Matching a target density of Ni2SiGe (Pmc2_1) through adjustment of the biaxial strain in the (001) plane

This section seeks the biaxial strain in the (001) plane for which Ni2SiGe (Pmc2_1) attains a density of 7.337 g/cm³, allowing a deviation of 0.020 g/cm³. The density is calculated with LDA using GPAW. Runs were possible at -3, -1.5, 0, +1.5 and +3 % only, and the discussion below is confined to these settings.

The search begins at 0 %, where the result is 7.452 g/cm³. At +1.5 %, the calculation gives 7.327 g/cm³. This setting was selected because the preceding value was too high and because stretching a crystal usually lowers its density. The deviation from the target is within the tolerance. The search is accordingly complete after two runs.